**Identification of a crystal with a given elastic constant C11 among crystals of three elements**

One of 11 crystals of three elements is to be identified whose elastic constant C11 comes to 50.20 GPa, within 10.00 GPa. The candidates are calculated in turn with PBEsol in the unnamed plane-wave code. The following table lists the candidates together with their volume per atom, taken from earlier calculations.

```json
[
  {"candidate": "CuAgBr2 (P3m1)", "volume per atom (Å³)": 24.8},
  {"candidate": "Ta2MoN3 (P-62m)", "volume per atom (Å³)": 11.0},
  {"candidate": "InPd2Sb (P-6m2)", "volume per atom (Å³)": 19.8},
  {"candidate": "TiMoN (P3m1)", "volume per atom (Å³)": 11.9},
  {"candidate": "Mg4Bi2O (I4/mmm)", "volume per atom (Å³)": 20.2},
  {"candidate": "WSiGe (I4mm)", "volume per atom (Å³)": 14.1},
  {"candidate": "TiTa4Mo5 (P4/mmm)", "volume per atom (Å³)": 16.1},
  {"candidate": "TiZnNi2 (Heusler)", "volume per atom (Å³)": 12.1},
  {"candidate": "Ta2AsP (P-6m2)", "volume per atom (Å³)": 16.2},
  {"candidate": "Cu2AgSn (P-6m2)", "volume per atom (Å³)": 17.3},
  {"candidate": "AlInAs2 (P-4m2)", "volume per atom (Å³)": 25.3}
]
```

For crystals of three elements, previous calculations indicate that the elastic constant C11 is mostly lower where the volume per atom is larger. The candidates are selected on this basis. The search begins with Cu2AgSn. Its elastic constant C11 is 101.15 GPa. This is too high, so a crystal with a larger volume per atom is taken next: InPd2Sb, with a volume per atom of 19.8 Å³. It gives 140.52 GPa. The result for InPd2Sb moved away from the target, contrary to the rule of thumb, so the volume per atom alone does not determine the outcome. The search continues. Since the value is too high, the search moves to a larger volume per atom and takes CuAgBr2 (24.8 Å³), which yields 48.14 GPa. Since this crystal matches the target of 50.20 GPa, the search concludes with it.